Finding the strain along [1-100] under uniaxial stress that gives NbWTe2S2 (P3m1) the wanted uniaxial stress

Task: find the strain along [1-100] under uniaxial stress at which the uniaxial stress of NbWTe2S2 (P3m1) reaches -0.714 GPa, within 0.100 GPa. We answer this with PBE+D3(BJ) calculations in the unnamed plane-wave code. Only the settings -1, -0.5, +0.5 and +1 % can be used for the runs.

Run 1 is at +1 %. We get 1.419 GPa. The current value is too high. Because more stretching needs more tensile stress, the next setting is -0.5 %. This run gives -0.718 GPa. That meets the target of -0.714 GPa. No more runs are needed. Between the runs, interpolation gives exactly -0.714 GPa at about -0.497 %.